## Worked example: finding the pressure at which La4InSi4Sn (P4/m) reaches a chosen change in volume per atom

In this exercise we ask at which pressure the change in volume per atom of La4InSi4Sn (P4/m) reaches -2.45 %, within 0.30 %. We answer it with r2SCAN calculations in the unnamed code. Keep in mind that results can be obtained for 1.5, 3, 4.5 and 6 GPa only, so those are the settings we can check.

At 6 GPa, the first calculation gives -8.05 %. We began at one end of the range and got a value below the target. The search can only continue in one direction now. Trying 3 GPa gives -4.41 %. The last two runs define a straight line that meets the target at around 1.4 GPa. At 1.5 GPa, the closest setting, we get -2.31 %. The result falls within the tolerance, so the search is finished after three runs.